One of 9 crystals that contain gallium with a volume per atom of 10.9 Å³, within a tolerance of 0.5 Å³, is sought. The candidates are calculated in turn with PBE+U, using VASP.

The table below lists the known mean atomic mass of each candidate.

| candidate | mean atomic mass (u) |
|---|---|
| LaEuGa7Ni (P4mm) | 83.8 |
| EuAl3GaRh (Pmma) | 67.6 |
| Eu3Al3Ga2 (P6_3/mmc) | 84.5 |
| Ga2InFe3O9 (Cmcm) | 37.7 |
| Gd2Ga9Ru5 (I4/mmm) | 90.5 |
| Ba3MnGaO6 (R-3c) | 57.5 |
| Ca2MnGaO5 (Cc) | 31.6 |
| Gd6GaRu2 (Immm) | 135.0 |
| Ga2FeO4 (Imma) | 37.0 |

The selection makes use of the observation, from earlier results for crystals that contain gallium, that a higher mean atomic mass is mostly accompanied by a larger volume per atom.

For the first candidate, Gd6GaRu2, the calculation gives 26.2 Å³.

This result is too high, so a crystal with a lower mean atomic mass is taken next: Ga2InFe3O9, with a mean atomic mass of 37.7 u. It gives 11.3 Å³.

The target of 10.9 Å³ is met within the tolerance, and the search among the crystals ends here.